Sought here is the pressure at which SiO2 (P3_121) attains a band gap of 6.111 eV, within 0.020 eV, as calculated with PBEsol+D3(BJ) in SIESTA 5.4.2. Only the following settings are available for the runs: 0, 3, 6, 9 and 12 GPa.

The search begins at 6 GPa, which gives 6.191 eV. One run leaves the direction open, and the value is too high. The second run, at 12 GPa, gives 6.337 eV. According to a straight line through the last two runs, about 2.7 GPa should meet the target. The run at 3 GPa, the closest setting, gives 6.098 eV. This lies within the tolerance, and the search ends here.